### Finding the share of Zn replaced by Mg at which Zn3CdTe2Se2 (Cmm2) reaches a target effective hole mass

Which share of Zn replaced by Mg gives Zn3CdTe2Se2 (Cmm2) an effective hole mass of 0.311 mₑ, within 0.010 mₑ? Runs with PBE in VASP are carried out until this is settled. Calculations can be carried out only at the following settings: 0, 33.3, 66.7 and 100 %.

The first run, at 0 %, gives 0.175 mₑ. An extreme setting was tried first. Its result falls short of the target, which leaves settings on one side only. Next: 66.7 %, with 0.315 mₑ.

The result falls within the tolerance, and the search stops after two runs. Exactly 0.311 mₑ would be expected at about 64.8 %, by interpolation between the runs.